The question is which of 14 crystals of space group Cm has a density of 5.80 g/cm³, within 0.10 g/cm³. The density is calculated for one candidate at a time with PBEsol in Quantum ESPRESSO. The table below gives the mean atomic mass of each candidate, which is already available.

| candidate | mean atomic mass (u) |
|---|---|
| BaSrCd4Si4 | 78.69 |
| AlIn2AsP2 | 65.58 |
| AlB3N4 | 14.43 |
| TiV2AgO6 | 35.36 |
| AlGaS3 | 38.58 |
| B6AsN5 | 17.48 |
| Sn2Pb2SeS3 | 103.37 |
| In2SbN | 91.35 |
| Mg2Sn2SeS3 | 57.65 |
| AlGa3In2P6 | 54.30 |
| Si3C | 24.07 |
| Ca4TeSe3 | 65.60 |
| AlGa3In2As6 | 76.28 |
| Si6GeC | 31.64 |

Since earlier results for crystals of space group Cm show that a higher mean atomic mass mostly comes with a higher density, that relation is used to decide which candidate to try. Si3C was calculated first and gives a density of 2.68 g/cm³. The result is too low, so a crystal whose mean atomic mass is higher comes next. That is BaSrCd4Si4 (78.69 u), which gives 5.77 g/cm³. Since this meets the target value 5.80 g/cm³, the search is finished.